We want to find, among 15 crystals that contain rubidium, one with a minimum direct gap of 0.862 eV, give or take 0.200 eV. Candidates are calculated one after another with HSE06@PBE in GPAW 26.7.0. The crystal structures were relaxed beforehand with PBEsol.

Below, each candidate is listed with its known mean atomic mass.

```
candidate            mean atomic mass (u)
Rb2PNO6 (Pm)                           31
CsRbSnI3Br3 (C2)                      106
RbAgCl2 (P4/mmm)                       66
RbCaInP2 (P-4m2)                       60
RbLuSe2 (R-3m)                        105
CsRbGe2I6 (P4/mmm)                    113
Rb2O (antifluorite)                    62
RbAg2PS4 (I-42m)                       58
Rb2TaNbO6 (P4/mmm)                     54
CsRbSiI5Br (Imm2)                     107
RbLiSe (P4/nmm)                        57
RbTaO3 (C2/m)                          63
CsRbPtI6 (F-43m)                      131
RbO (P6_3/mmc)                         51
RbInSe2 (R-3m)                         90
```

The choice is guided by earlier results for crystals that contain rubidium, in which candidates with a higher mean atomic mass mostly have a smaller minimum direct gap.

Starting with RbAg2PS4, the result is 2.778 eV. Since the value is too high, a crystal with a higher mean atomic mass comes next. That is RbInSe2, at 90 u, and it yields 2.077 eV. This is above the target, so we move to a crystal with a higher mean atomic mass, namely CsRbSiI5Br (107 u), which gives 0.869 eV. The result meets the target of 0.862 eV, so this is the crystal we wanted.